## Si5Ge4PbC2 (Cm) and biaxial strain in the (001) plane: a step-by-step search for a wanted density

Here we search for the biaxial strain in the (001) plane that brings the density of Si5Ge4PbC2 (Cm) to 4.726 g/cm³, to within 0.005 g/cm³. Each trial is a calculation with PET-OMat-S in UPET 0.3.1. Only 0, +0.5, +1 and +1.5 % are available as settings for the runs, and any answer must be chosen from among them.

A first run at 0 % gives us 4.798 g/cm³. With a value that is too high, we can use what physics tells us to pick the next setting. In this case stretching a crystal usually lowers its density, which points toward +0.5 %, and that setting gives 4.763 g/cm³.

A linear estimate from the last two runs points to roughly +1.03 %. The nearest setting we can use is +1 %, which gives 4.728 g/cm³. The result lies within the tolerance, which means the search is finished. Reaching 4.726 g/cm³ took three runs.